## Tuning the density of SnC (wurtzite) by biaxial strain in the (0001) plane

The question is which biaxial strain in the (0001) plane brings the density of SnC (wurtzite) to 6.73 g/cm³, with a tolerance of 0.02 g/cm³. It is answered with PET-MAD-S 1.6 calculations in UPET 0.3.1. Results can be obtained for -0.75, 0, +0.75 and +1.5 %, and for no setting in between or beyond.

The search begins at -0.75 %, which gives 6.84 g/cm³. So far the result is too high. It is known that stretching a crystal usually lowers its density. This points to 0 % as the next setting, and it gives 6.76 g/cm³.

The previous step did not go far enough, so +0.75 % is tried next, with the result 6.67 g/cm³. The target of 6.73 g/cm³ lies between the results for the neighbouring settings 0 % and +0.75 %. Neither result is within the tolerance, so the search ends without a match. The closest is 0 % at 6.76 g/cm³, and linear interpolation places the target near +0.25 %.